Calculations with PBEsol in VASP 6.6.1 serve to find the pressure at which the lattice parameter a of Lu2Ti2O7 (Fd-3m) equals 9.92 Å within 0.01 Å. Calculations are available only at 0, 2, 4 and 8 GPa.

At 2 GPa, the first run yields 9.95 Å. Since pressure usually shortens the lattice parameters and the present value is too high, 4 GPa is the natural next setting. It yields 9.91 Å. With this value inside the tolerance, no further runs are needed.